# Pressure as a route to a target mean nearest-neighbour distance in BiSe (rock salt)

At which pressure does the mean nearest-neighbour distance of BiSe (rock salt) reach 3.049 Å, within 0.002 Å? Calculations with PBEsol in CP2K answer this. Runs could be performed at 0, 1, 2 and 3 GPa and at no other settings.

To begin with, a run at 0 GPa gives 3.064 Å.

The value so far was too high. Since pressure usually brings the atoms closer together, the next run moved to 1 GPa, which gave 3.048 Å.

The result falls within the tolerance, which concluded the search.

By interpolation, the value would be exactly 3.049 Å at about 0.94 GPa.